The question here is at which biaxial strain in the (110) plane the in-plane stress of MoSi2 (I4/mmm) reaches −12.118 GPa, within 1.000 GPa. We answer it with PBE calculations in Quantum ESPRESSO 7.5. The available settings are limited to -2, -1, +1 and +2 %.

Starting at −1 %, the result is −5.619 GPa.

Our current value is too high, and more stretching needs more tensile stress. The search therefore moves to −2 %, which gives −11.893 GPa.

That is within the tolerance, so the search ends here.